Which pressure brings the mean nearest-neighbour distance of NaMo6Se8 (R-3) to 2.5587 Å, within 0.0040 Å? GFN1-xTB calculations in tblite are made at several settings to find out. The available settings are limited to 0, 2, 4 and 8 GPa.

The run at 0 GPa comes first and gives 2.6332 Å. So far the value was too high. The next setting, 2 GPa, lies on the side indicated by the fact that pressure usually brings the atoms closer together. Its result was 2.6109 Å. A straight line through the last two runs reaches the target at about 6.7 GPa. The nearest available setting, 8 GPa, gives 2.5614 Å. This meets the target of 2.5587 Å within the tolerance, and the search stops after three runs.